Lattice parameter a among crystals of space group R-3

The search looks among 15 crystals of space group R-3 for one with a lattice parameter a of 5.2490 Å ± 0.0500 Å. Candidates are calculated one by one with LAK in VASP 6.6.1.

Already available is the mean atomic mass of every candidate, as shown below.

```
candidate  mean atomic mass (u)
MgAg2C2O6                    33
LiNbO3                       30
NaSbO3                       39
Na2MgC2O6                    17
TaPb2BiO6                    90
MgTiO3                       24
KSbO3                        42
TiMnO3                       30
Li8HfO6                      22
AlInB2O6                     26
Ag2WSnO6                     61
Na2WSnO6                     44
TaSn2BiO6                    72
BaSnB2O6                     37
La2ScAlO6                    45
```

Among crystals of space group R-3, a higher mean atomic mass has mostly gone with a larger lattice parameter a in earlier results, and the search uses this as a guide.

For TaPb2BiO6, the first candidate, the lattice parameter a comes out at 6.1768 Å.

Since the value is above the target, the next candidate has a lower mean atomic mass: La2ScAlO6 at 45 u, giving 5.6203 Å.

To bring the value down, LiNbO3 is chosen for its lower mean atomic mass of 30 u. It yields 5.2778 Å.

This value matches the target of 5.2490 Å within the tolerance, so the search ends with this crystal.